For B2AsN (P-4m2), a uniaxial stress of 5.4 GPa is wanted, within 1.0 GPa. The strain along [110] under uniaxial stress that gives it is found from r2SCAN calculations in GPAW 26.7.0. The runs are limited to -3, -1.5, +1.5 and +3 %.

At -3 %, a first value of -10.8 GPa is obtained. -1.5 % is chosen next. The reason is that the current value is too low and more stretching needs more tensile stress. The run at -1.5 % gives -5.4 GPa. A straight line through the last two results points to about +1.5 %. The closest available setting, +1.5 %, gives 5.5 GPa. The target of 5.4 GPa is therefore reached within the tolerance. The search stops here.

For reference, the runs are tabulated below in the sequence in which they were performed.

<table>
<tr><th>strain (%)</th><th>uniaxial stress (GPa)</th></tr>
<tr><td>-3</td><td>-10.8</td></tr>
<tr><td>-1.5</td><td>-5.4</td></tr>
<tr><td>1.5</td><td>5.5</td></tr>
</table>